Target: a maximum zone-centre phonon frequency without LO shift of 670.0 cm⁻¹, within 20.0 cm⁻¹, for one of 13 crystals with the rock-salt structure. Calculations are done one at a time with MACE-MPA-0 in MACE 0.3.16. For each candidate the table gives the mean atomic mass, which is known beforehand.

```
candidate  mean atomic mass (u)
YS                        60.48
ZrN                       52.62
TmN                       91.47
CoH                       29.97
LaTe                     133.25
LaP                       84.94
LaS                       85.48
ScS                       38.51
VC                        31.48
SnAs                      96.82
NbP                       61.94
TmAs                     121.93
SnSb                     120.23
```

Earlier results for crystals with the rock-salt structure show that those with a higher mean atomic mass mostly have a lower maximum zone-centre phonon frequency without LO shift. This guides the choice.

1. Starting with ScS, the maximum zone-centre phonon frequency without LO shift comes out at 283.2 cm⁻¹.
2. The result lies below the target. The next candidate therefore has a lower mean atomic mass: CoH, at 29.97 u, which gives 668.9 cm⁻¹.

Match found. The search ends with this crystal.